# Screening crystals of space group C2/m that contain oxygen for a given longitudinal speed of sound

Target: a longitudinal speed of sound of 6.678 km/s, within 0.070 km/s, among 14 crystals of space group C2/m that contain oxygen. Candidates are computed one by one using MACE-MPA-0 in MACE. The known mean atomic mass of each candidate:

```
candidate,mean atomic mass (u)
TaAlO4,45.32
Ba4NbInO8,63.22
YInCu2O4,49.35
NaScSn2O6,40.14
NbO2,41.63
Ba2LaNbO6,60.25
La2AlGaO6,47.05
MgCd6O7,57.91
Mg2GeSn2O8,37.43
YGaO3,41.33
Ba2TiRuO6,51.96
Ti3VO8,26.88
Y2O3,45.16
AlGaCu2O4,35.97
```

Following earlier results for crystals of space group C2/m that contain oxygen, in which a higher mean atomic mass mostly came with a lower longitudinal speed of sound, the choice is made accordingly.

1. The first candidate is Y2O3, with a longitudinal speed of sound of 6.528 km/s.
2. Since the value is too low, we pick NbO2 with its lower mean atomic mass (41.63 u) and obtain 6.642 km/s.

That is within tolerance. This crystal is the one looked for, and the search ends.